**On the biaxial strain in the (010) plane at which Ti3TaAl8 (Imm2) attains a set strain normal to the plane**

The search concerns Ti3TaAl8 (Imm2): which biaxial strain in the (010) plane gives a strain normal to the plane of -1.56 %, within 0.20 %? It is carried out with PET-OMat-S in UPET. Runs are restricted to the settings -2, -1, +1 and +2 %.

At -1 %, the first result is 0.81 %. So far the result is too high. It is known that a crystal that is stretched in a plane usually gets thinner across it. The next setting was therefore +1 %, which gave -0.80 %.

The last two runs, joined by a straight line, point to about +1.9 %. At +2 %, the nearest available, -1.63 % is obtained. This is within the tolerance of the target, and the search ends.